Finding the biaxial strain in the (100) plane that gives PbS2 (I4/mcm) a target in-plane stress

Target: an in-plane stress of 0.58 GPa for PbS2 (I4/mcm), within 0.06 GPa. Setting varied: biaxial strain in the (100) plane. Each run is calculated with r2SCAN in GPAW. The set of permitted settings is limited to -1, -0.5, +0.5 and +1 %.

At -0.5 %, the first run yields -0.33 GPa. The result is too low, and because more stretching needs more tensile stress, the search moves to +1 %. This run gives 0.61 GPa.

That lies within the tolerance, which ends the search. An interpolation between the runs puts the exact target of 0.58 GPa near +0.952 %.